The task is to find, among 12 crystals of space group P4/mmm, a crystal whose bulk modulus is 143.63 GPa to within 6.00 GPa. I run PBEsol calculations in the unnamed code for one candidate after another. From earlier calculations I already know the volume per atom of each candidate:

| candidate | volume per atom (Å³) |
|---|---|
| TiNbRu2 | 14.8 |
| Nb4WMo5 | 16.2 |
| TaVAl6 | 15.0 |
| ZrTiN2 | 10.7 |
| Ba6SiGeO2 | 29.7 |
| Sc2AlRu | 17.2 |
| ZrTaSi2 | 17.7 |
| TiAlC2 | 9.8 |
| Mn4FeCo3 | 11.0 |
| Cu2AgRh | 13.2 |
| Ti3AlCu2 | 14.4 |
| ZrSF2 | 21.0 |

Within crystals of space group P4/mmm, the earlier data show that a larger volume per atom usually means a lower bulk modulus. This guides which crystal I look at next. The first candidate is TiNbRu2. Its bulk modulus comes out as 245.08 GPa. The result lies above the target. Next I take ZrTaSi2, with a larger volume per atom of 17.7 Å³, and obtain 144.11 GPa. That matches the target of 143.63 GPa, and I stop after two runs.